The aim here is to find the pressure at which the minimum direct gap of GeO2 (Pa-3) reaches 1.64 eV within 0.05 eV, using PBE calculations in FLEUR. Before these calculations, all structures were relaxed with PBEsol. Runs are available at 0, 3, 6 and 12 GPa and at no other settings, which means the setting in question can only be one of these.

The initial run is made at 3 GPa and gives 1.33 eV.
Being too low, this value calls for a second run to settle the direction, made at 6 GPa and giving 1.47 eV.
Drawing a straight line through the two most recent points puts the target at roughly 9.6 GPa, and the run at 12 GPa, the nearest available setting, yields 1.74 eV.
The settings 6 GPa and 12 GPa sit next to each other and their results enclose 1.64 eV, but both fall outside the tolerance. Of the two, 12 GPa comes closest, at 1.74 eV. A straight line drawn between the results meets the target at roughly 9.8 GPa.